The target is a Fermi velocity of 10.766 ×10⁵ m/s for Pt2Si (I4/mmm), within 0.020 ×10⁵ m/s. The setting to vary is the strain along [001] under uniaxial stress. Each run uses PBE in VASP. The choice of setting is limited to 0, +0.5, +1 and +1.5 %.

We begin at 0 % and get 10.397 ×10⁵ m/s. The first run sat at an end of the range. Its value was too low. So only the settings on one side are left. We try +0.5 % next and get 10.568 ×10⁵ m/s. From the last two runs, a straight line puts the target at about +1.08 %. The nearest setting is +1 %. There we get 10.695 ×10⁵ m/s. A straight line through the last two runs reaches the target at about +1.28 %. The nearest available setting is +1.5 %. It gives 10.760 ×10⁵ m/s. This meets the target 10.766 ×10⁵ m/s. No further runs are needed.